Target for this series: a pressure of -0.32 GPa for BeTe (zinc blende), within 0.10 GPa, by adjusting the uniaxial strain along z. Calculations are done with PBE in the unnamed plane-wave code. The accessible settings are limited to -3, -2.5, -2, -1.5, -1, +0.5, +1, +1.5, +2.5 and +3 %, and the answer is therefore confined to these values.

The first run, at +2.5 %, gave -1.32 GPa.

Since the value so far is too low and stretching a crystal lowers the pressure in it, the search continued with +1 %. This run gave -0.54 GPa.

A linear estimate from the last two results places the target near +0.58 %. The run at +0.5 %, the closest setting available, gave -0.27 GPa.

The result agrees with the target of -0.32 GPa within the tolerance, so no further runs are needed. The search took three runs.

A complete record of the runs, arranged in the order in which they were performed, is given below.

```
strain (%),pressure (GPa)
2.5,-1.32
1,-0.54
0.5,-0.27
```